For MgCu2SiS4 (I-42m) I looked for the biaxial strain in the (001) plane that gives a mean nearest-neighbour distance of 2.212 Å, accepting a deviation of up to 0.001 Å. The calculations were done with r2SCAN+D3(BJ) in the unnamed code. Only the following settings can be run: 0, +0.75, +1.5 and +2.25 %.

The first run, at +1.5 %, gives 2.219 Å.

Status: the value is too high. From physics, stretching a crystal usually moves its atoms apart. I therefore ran 0 % next, which returned 2.212 Å. This value is acceptable, and I stopped the search.